This search varies the pressure for Ti2CS (P6_3/mmc). The target is a density of 5.00 g/cm³, give or take 0.01 g/cm³. The calculations use PET-OMAD-S in UPET 0.3.1. We can run at 0, 2, 4 and 8 GPa. No other settings are possible.

At 0 GPa, the first run yields 4.80 g/cm³. The value so far is too low. We know that pressure raises the density. This points to 2 GPa as the next setting. It gives 4.86 g/cm³. The last two runs, joined by a straight line, hit the target near 6.7 GPa. The closest available setting is 8 GPa, which gives 5.00 g/cm³. The run at 8 GPa gives 5.00 g/cm³, which meets the target of 5.00 g/cm³. The search took three runs.